We want the biaxial strain in the (10-10) plane at which TaMoN2 (P-3m1) has a volume per atom of 10.424 Å³, within 0.020 Å³. To find it, runs are made with PBEsol in VASP. Runs are possible at -1.6, -0.8, 0, +0.8 and +1.6 % and at no other settings.

Starting at 0 %, we obtain 10.214 Å³.

As things stand the result is too low. We know that stretching a crystal usually gives it more volume, and this points towards +0.8 %. That setting gives 10.318 Å³.

From the last two runs, a linear estimate places the target near +1.62 %. The run at +1.6 %, the nearest available, yields 10.424 Å³.

That is close enough to the target to count, and the search ends here.